Calculations with PBEsol in VASP are used to find the shear strain between [0001] and [11-20] that gives Y2O3 (P-3m1) a minimum direct gap of 4.519 eV, with a tolerance of 0.006 eV. Runs are available at 0, +1.8, +3.6 and +5.4 % and at no intermediate or further settings.

The first calculation is done at +3.6 % and gives 4.477 eV. The value is below the target, and the direction of change is not yet known, so a second run is done at 0 %, giving 4.533 eV. The next setting, +1.8 %, lies between 0 % and +3.6 %, where the results are on either side of the target. It gives 4.518 eV. The result is within the tolerance, which ends the search. In total, three runs were needed. By interpolation between the runs, the value 4.519 eV corresponds to about +1.68 %.